### Finding the biaxial strain in the (0001) plane that gives In4TeSeS2 (P3m1) a chosen mean nearest-neighbour distance

The question here is at which biaxial strain in the (0001) plane the mean nearest-neighbour distance of In4TeSeS2 (P3m1) reaches 2.645 Å, to within 0.001 Å. We answer it with PET-MAD-S 1.6+D3(BJ) calculations in UPET 0.3.1. Only the settings 0, +0.5, +1 and +1.5 % are available for runs.

Starting at +1.5 %, the result is 2.650 Å. So far the result is too high, and we know that stretching a crystal usually moves its atoms apart. That points to +1 % as the next setting. It gives 2.645 Å. The result lies within the tolerance, which ends the search after two runs.